At which share of Hf replaced by Ti does the volume per atom of HfSe2 (CdI2 type) reach 22.14 Å³, within 0.20 Å³? I answer this with rev-vdW-DF2 calculations in VASP 6.6.1. Available settings: 0, 25, 50, 75 and 100 %. Calculations at other settings are not possible.

Starting at 100 %, I get 21.38 Å³. My first run used the setting at one end of the range, and its result came out too low. That leaves only settings on one side, so I ran 75 % next, which gives 22.21 Å³. This result lies within the tolerance of the target, and I stop after two runs.